The aim is to find, among 14 films that contain aluminium, one whose electron affinity is 3.7 eV within 0.1 eV. Candidates are done one at a time, with PBEsol in Quantum ESPRESSO.

For each candidate, the band gap is already known from earlier calculations. The values follow.

```
candidate,crystal structure,film,band gap (eV)
AlGa2AsP2(010),Imm2,3.9 Å,1.82
Al2GaIn3N6(010),Cm,14.9 Å,0.73
Al5As4P(100),I-4m2,4.0 Å,1.88
Al3SbAs2(010),Imm2,12.4 Å,0.49
AlGa2P3(100),Imm2,7.7 Å,1.18
AlSb(10-10),wurtzite,15.0 Å,0.93
AlGaInP3(11-20),P3m1,7.9 Å,1.27
AlN(001),rock salt,18.2 Å,3.43
Al2In2As3P(010),Cm,6.2 Å,0.35
AlGa2SbP2(11-20),–,"8 Å, Sb at the surface",0.84
Al3SbAsP(010),Cm,6.1 Å,0.15
Al2B2SbAs3(010),Cm,3.7 Å,1.26
AlGaHgO4(11-20),R3m,6.3 Å,1.68
Al4GaP5(100),I-4,13.0 Å,0.79
```

In films that contain aluminium, band gap and electron affinity mostly move in opposite directions, according to earlier results. So a larger band gap points to a smaller electron affinity. This guides the choice.

AlGaInP3(11-20) goes first and gives 4.2 eV.

Since this exceeds the target, the search moves to a larger band gap. AlGaHgO4(11-20) has 1.68 eV and gives 4.9 eV.

The rule of thumb fails for AlGaHgO4(11-20), since the result moved away from the target. More than the band gap plays a role. The search goes on. To bring the result down, we pick a crystal with a larger band gap, namely Al5As4P(100) (1.88 eV), and obtain 3.8 eV.

This is the crystal sought. The search took three runs.